# Determination of the biaxial strain in the (0001) plane at which HfTaFe4 (P6_3mc) attains a specified in-plane stress

The task is to find the biaxial strain in the (0001) plane at which HfTaFe4 (P6_3mc) has an in-plane stress of -3.1 GPa, to within 0.3 GPa. The answer is sought through PET-OMat-S calculations in UPET 0.3.1. Runs can be performed only at -1.5, -0.75, +0.75 and +1.5 %.

At -0.75 %, the starting point, the result is -1.4 GPa. It is known that more stretching needs more tensile stress. With the current value too high, the appropriate next setting is therefore -1.5 %, giving -3.0 GPa. This falls within the tolerance of the target, so the search ends.